At which pressure does the lattice parameter b of Ga2B3P2N3 (Cm) reach 3.0830 Å, within 0.0040 Å? PBE calculations in VASP are used to find out. No settings other than 0, 5, 10 and 15 GPa can be run.

Starting from 10 GPa gives 3.0535 Å. The current value is too low. It is known that pressure usually shortens the lattice parameters. Accordingly, 0 GPa comes next and yields 3.1164 Å. A straight line through the two latest results crosses the target at roughly 5.3 GPa. With 5 GPa as the nearest available setting, the run gives 3.0832 Å. This is within the tolerance, so the search ends after three runs.